Here we search 10 crystals of space group P-31m that contain oxygen for one with a lattice parameter a of 5.91 Å, accepting a deviation of 0.04 Å. The calculations, made one candidate at a time, use PBEsol in VASP.

For every candidate the mean atomic mass is already known, as listed in the following table.

```json
[
  {"candidate": "LiScPb2O6", "mean atomic mass (u)": 56.2},
  {"candidate": "CaPbSb4O12", "mean atomic mass (u)": 51.5},
  {"candidate": "CaTa2O6", "mean atomic mass (u)": 55.3},
  {"candidate": "CaSb2O6", "mean atomic mass (u)": 42.2},
  {"candidate": "CaAs2O6", "mean atomic mass (u)": 31.8},
  {"candidate": "SrNi2O6", "mean atomic mass (u)": 33.4},
  {"candidate": "Sn6O", "mean atomic mass (u)": 104.0},
  {"candidate": "Ag5Pb2O6", "mean atomic mass (u)": 80.7},
  {"candidate": "Mn6O", "mean atomic mass (u)": 49.4},
  {"candidate": "Li3AlGa2O6", "mean atomic mass (u)": 23.6}
]
```

It helps to know a trend seen in earlier results for crystals of space group P-31m that contain oxygen: a higher mean atomic mass usually comes with a larger lattice parameter a. We rely on this trend when picking candidates.

We begin with CaAs2O6. Its lattice parameter a comes out as 4.87 Å. This is too low, so we next choose a crystal with a higher mean atomic mass: Sn6O, whose mean atomic mass is 104.0 u. It gives 5.98 Å. Because this is too high, the next run is for Ag5Pb2O6, a crystal with a lower mean atomic mass (80.7 u). It yields 5.91 Å. This crystal meets the target within the tolerance, which concludes the search.